We look for the thickness of a film with (11-20) faces that brings the work function of HfMoN2 (P-6m2) to 3.643 eV, with a tolerance of 0.003 eV, using PBEsol calculations in SIESTA 5.4.2. The runs are restricted to 4.5, 6, 7.4 and 8.9 Å, and no other settings can be used.

The first calculation is made at 4.5 Å and gives 3.377 eV. At the extreme setting the value is too low. With no setting further out to try, the search has to continue on the opposite side, and 6 Å is the next candidate. Its result is 3.632 eV.

Not far enough yet, so the next run goes further, to 7.4 Å. The result is 3.635 eV. The last step went in the right direction but not far enough, so the next run is at 8.9 Å. It gives 3.643 eV. This is within the tolerance, so the search stops here.